# Finding the pressure that gives ZrSiS4 (I4_1/amd) a wanted minimum direct gap

We look for the pressure that brings the minimum direct gap of ZrSiS4 (I4_1/amd) to 1.636 eV, allowing a deviation of 0.004 eV. The runs are WC calculations carried out in PySCF. The calculations use crystal structures that had already been relaxed with another method, HSE06. Here the available settings are 0, 1, 2 and 4 GPa, and results exist for no others.

At 1 GPa, the first run gives a value of 1.604 eV.

This is too low, and with a single run it is not clear which way to go, so a second run is made at 2 GPa. It gives 1.636 eV. This meets the target of 1.636 eV within the tolerance, which ends the search.